Finding the biaxial strain in the (0001) plane that gives GaIn3Se3S (P3m1) a chosen density

We want to find the biaxial strain in the (0001) plane at which GaIn3Se3S (P3m1) has a density of 5.060 g/cm³, with a tolerance of 0.020 g/cm³. To do this, we run PBE+D3(BJ) calculations in CP2K at several settings. Only a fixed set of settings is available for the runs, namely -2.4, 0, +1.2 and +2.4 %.

Our first calculation is at 0 %. The result is 5.144 g/cm³. The result so far is too high. Since stretching a crystal usually lowers its density, the next setting should lie on the side that corrects this, so we ran +2.4 %, which gave 4.981 g/cm³. From a linear estimate based on the last two runs, about +1.2 % should reach the target. The closest setting available is +1.2 %, giving 5.060 g/cm³. The value is within the tolerance, which completes the search after three runs.